## Finding the biaxial strain in the (100) plane that gives Si2GeO6 (C222) a desired in-plane stress

For Si2GeO6 (C222), we searched for the biaxial strain in the (100) plane that brings the in-plane stress to -3.308 GPa, allowing a deviation of 0.300 GPa, using PBEsol as implemented in VASP 6.6.1. Runs are available at -2, -1, +1 and +2 % and at no other settings.

Beginning at +2 %, we find 3.351 GPa. The value so far is too high. Since more stretching needs more tensile stress, the next run moved to +1 %, which gave 1.676 GPa. The linear estimate based on the last two runs is about -2.0 %. Running at -2 %, the nearest setting on offer, gives -3.290 GPa. That result lies within the tolerance, and no further runs were needed. The search took three runs in total.